This search concerned the pressure needed for Zr2Pb2N3F3 (Pmmm) to reach a lattice parameter c of 8.576 Å, within 0.010 Å. The lattice parameter c was calculated with r2SCAN+rVV10, using the unnamed code. Runs could be performed only at 0, 5, 10 and 15 GPa.

A first run was made at 0 GPa and gave 8.658 Å.

At this stage the result was too high. It is known that pressure usually shortens the lattice parameters, so the search moved to 5 GPa. There the value was 8.576 Å. This was within the tolerance, and the search ended there.